At which biaxial strain in the (001) plane does the density of NiAg2Sn (Pmm2) reach 9.44 g/cm³, within 0.02 g/cm³? Calculations with SevenNet-l3i5 in SevenNet are used to find out. Calculations are available only at 0, +1.5, +3 and +4.5 %.

The search begins at 0 %, which gives 9.52 g/cm³. The value so far is too high. Since stretching a crystal usually lowers its density, the next setting is +3 %. It gives 9.32 g/cm³.

By a linear estimate from the two most recent runs, the target lies at about +1.2 %. At +1.5 %, the nearest available setting, the result is 9.43 g/cm³. The search ends here, after three runs. The result is within the tolerance.